Calculations with PET-OMat-S in UPET are used to search 12 crystals that contain tin for one with a transverse speed of sound of 1.7 km/s, within 0.1 km/s. Only one candidate is calculated at a time. The following table gives the known mean atomic mass of every candidate.

```
candidate	mean atomic mass (u)
Si4Ge3SnPbC3 (Cm)	58
Ge12SnPb3 (Pm)	101
Zr5SnN6 (C2/m)	55
Sn2SeS (R-3m)	87
Sn2Pb2TeSe2S (P4/mmm)	121
SiGeSn4N8 (Pm)	49
Sn3N4 (Fd-3m)	59
Cu5PdSn2 (Pmm2)	83
CuAgPdSn (P2_1)	99
Ba2TiSnO6 (P4mm)	54
Si4Ge5Sn (I-4)	59
Li2BeSnS4 (I-4)	34
```

Earlier results for crystals that contain tin show a tendency for a higher mean atomic mass to go with a lower transverse speed of sound, and this tendency guides the search.

For Sn3N4, taken first, the transverse speed of sound comes out as 3.6 km/s. The value lies above the target. A candidate with a higher mean atomic mass is therefore needed, and Sn2Pb2TeSe2S, with 121 u, is calculated, giving 1.8 km/s. This result is within the tolerance of the target, so the search among the crystals is complete.